SnPb3Te4 (P4/mmm): the biaxial strain in the (001) plane required for a specified density

The aim was to find the biaxial strain in the (001) plane at which the density of SnPb3Te4 (P4/mmm) reached 7.298 g/cm³ within 0.030 g/cm³. This was determined from PBE calculations in VASP. The grid of settings comprised -2.4, -1.2, 0, +1.2 and +2.4 % only.

At 0 %, the initial calculation yielded 7.453 g/cm³. The result was too high. It is known that stretching a crystal usually lowers its density. The search therefore moved to +1.2 %, and this run gave 7.283 g/cm³. This lay close enough to the target of 7.298 g/cm³, and the search stopped after two runs. Between the runs, interpolation gave about +1.09 % as the setting for exactly 7.298 g/cm³.